Setting the biaxial strain in the (10-10) plane for a target strain normal to the plane in ZrTi2N3 (P-3m1)

The task is to find the biaxial strain in the (10-10) plane at which ZrTi2N3 (P-3m1) has a strain normal to the plane of 2.205 %, within 0.200 %. Calculations with PBEsol, run in VASP 6.6.1, provide the answer. The available runs cover -3, -1.5, +1.5 and +3 % and nothing in between.

The first run, at −1.5 %, gives 1.051 %.

It is known that a crystal that is stretched in a plane usually gets thinner across it. With the current value too low, the search moves to −3 % and obtains 2.185 %.

This result falls inside the tolerance, and the search stops here.